Here the task is to find, among 11 crystals that contain lithium, a crystal whose shear modulus is 47.5 GPa, with a tolerance of 3.0 GPa. Each candidate is calculated separately with PBEsol, running Quantum ESPRESSO 7.5. Earlier calculations give me the volume per atom for each candidate, as follows.

```
candidate,structure,volume per atom (Å³)
LiFeN,P6_3mc,10.40
LiC,Immm,11.38
LiAlO2,I4_1/amd,7.82
Li4ZrTiO6,C2,9.24
BaLi,CsCl type,40.63
Li2PtSb,F-43m,15.43
Li4H3I,Pm-3m,15.54
Li3NbS4,P-43m,27.19
LiPF6,R-3,11.15
LiHO,R3m,7.54
Na3Li3Br2Cl4,C2/m,20.54
```

Earlier results for crystals that contain lithium show that those with a larger volume per atom mostly have a lower shear modulus. I use this to guide my choice.

1. For Li2PtSb, the first candidate, I find 32.7 GPa.
2. Since the value lies below the target, I choose a crystal with a smaller volume per atom. This is LiC (11.38 Å³), which gives 29.8 GPa.
3. With LiC the value went the wrong way, contrary to the rule of thumb. Clearly the volume per atom does not decide everything, and the search continues. Since the value lies below the target, I choose a crystal with a smaller volume per atom. This is LiAlO2 (7.82 Å³), which gives 132.3 GPa.
4. From a linear estimate based on the last two results, the target should lie near a volume per atom of 10.77 Å³. The closest remaining candidate is LiFeN (10.40 Å³). It gives 48.2 GPa.

That meets the target 47.5 GPa within the tolerance, so the search ends with this crystal.